### Finding the pressure that gives WC (WC type) a target basal-plane Drude plasma energy

The goal is a basal-plane Drude plasma energy of 3.175 eV, within 0.004 eV, for WC (WC type), and the setting we vary is the pressure. All runs use r2SCAN in the unnamed code. Because runs can only be done at 0, 2.5, 5 and 7.5 GPa, the question has to be settled at one of these settings.

A first run at 0 GPa comes out at 3.148 eV.
Since the extreme setting we began with gave a value that was too low, the search could only proceed in one direction. Running 5 GPa next gave 3.200 eV.
From a straight line through the previous two points, the target should lie at roughly 2.6 GPa. Running at the nearest setting, 2.5 GPa, gives 3.172 eV.
The result is within the tolerance, which completes the search after three runs.

The runs discussed so far are summarised below, from first to last.

| pressure (GPa) | basal-plane Drude plasma energy (eV) |
|---|---|
| 0 | 3.148 |
| 5 | 3.200 |
| 2.5 | 3.172 |